Dependence of the lattice parameter c of Al3InO6 (R3) on share of Al replaced by Ga

Target: lattice parameter c of Al3InO6 (R3) equal to 13.69 Å ± 0.02 Å, varying the share of Al replaced by Ga. Method: PBEsol, run in Quantum ESPRESSO. The set of permitted settings is restricted to 0, 33.3, 66.7 and 100 %.

The search begins at 0 %, where the value obtained is 13.32 Å. An extreme setting was used first and gave a value below the target. The search is thus confined to the settings on the opposite side, of which 66.7 % is taken next. It yields 13.62 Å.

Right direction, insufficient step. Next run at 100 %: 13.68 Å. The deviation from 13.69 Å is within the tolerance. The search is complete after three runs.